# Adjusting number of layers to reach a specified ionisation energy in SnS2 (CdI2 type)

Target: an ionisation energy of 7.31 eV (tolerance 0.01 eV) for SnS2 (CdI2 type), to be reached by adjusting the number of layers. Method HSE06@PBE, code GPAW 26.7.0. All calculations start from structures previously relaxed with PBE+D3(BJ). The choice of setting is restricted to 1, 2, 3 and 5 layers.

Run 1, at 3 layers: 7.23 eV. The value is too low, and a single point gives no direction. A second run at 2 layers gives 7.28 eV.

Moving further the same way, to 1 layer, gives 7.31 eV. This is within the tolerance, and the search ends after three runs.